# Which of the niobium-doped crystals has the change in volume per atom we need

The question was which of 8 niobium-doped crystals has a change in volume per atom of −1.17 %, to within 0.07 %. I calculated the change in volume per atom for one candidate at a time with r2SCAN in GPAW 26.7.0.

The table below gives the distance to the site's neighbours for each candidate, taken from earlier calculations.

| candidate | crystal structure | defect | mean distance to neighbours (Å) |
|---|---|---|---|
| TaAlO4 | I4_1md | Nb-doped, cell of 36 atoms | 1.98 |
| Hf2Ge | I4/mcm | Nb-doped, cell of 24 atoms | 3.18 |
| TiGeO4 | I4_1/a | Nb-doped, cell of 24 atoms | 2.10 |
| ZrSi2 | Cmcm | Nb-doped, cell of 30 atoms | 2.77 |
| TiTa3C4 | Pm-3m | Nb-doped, cell of 32 atoms | 2.25 |
| ZrZn2 | cubic Laves | Nb-doped, cell of 24 atoms | 3.03 |
| HfTaC2 | R-3m | Nb-doped, cell of 28 atoms | 2.26 |
| TaB2 | P6/mmm | Nb-doped, cell of 24 atoms | 2.44 |

For niobium-doped crystals, previous results suggest that where the distance to the site's neighbours is larger, the change in volume per atom is mostly smaller. I let that guide the search.

Nb-doped HfTaC2 was calculated first and gave a change in volume per atom of 0.09 %.

Since the result is above the target, I picked Nb-doped ZrSi2, whose distance to the site's neighbours is larger, at 2.77 Å. It came out at −1.14 %.

This crystal fits the target, so no further candidates needed checking.